**Target mean nearest-neighbour distance of NaLiNi2O4 (C2/m): determination of the required biaxial strain in the (001) plane**

At which biaxial strain in the (001) plane does the mean nearest-neighbour distance of NaLiNi2O4 (C2/m) come to 1.999 Å, within 0.003 Å? This is answered by PBE calculations carried out in VASP. Results can be obtained at -2, -1, 0, +1 and +2 % and at no intermediate or additional settings.

The first run, at 0 %, gives 1.987 Å.
It is known that stretching a crystal usually moves its atoms apart. With the current value too low, +2 % was therefore chosen next, and 2.017 Å was obtained.
Linear estimation from the last two runs gives about +0.8 %. The run is made at +1 %, the closest available, with the result 2.001 Å.
The target of 1.999 Å is thus met within the tolerance, and the search is concluded after three runs.

The runs are summarised in the following table, in order of execution.

| strain (%) | mean nearest-neighbour distance (Å) |
|---|---|
| 0 | 1.987 |
| 2 | 2.017 |
| 1 | 2.001 |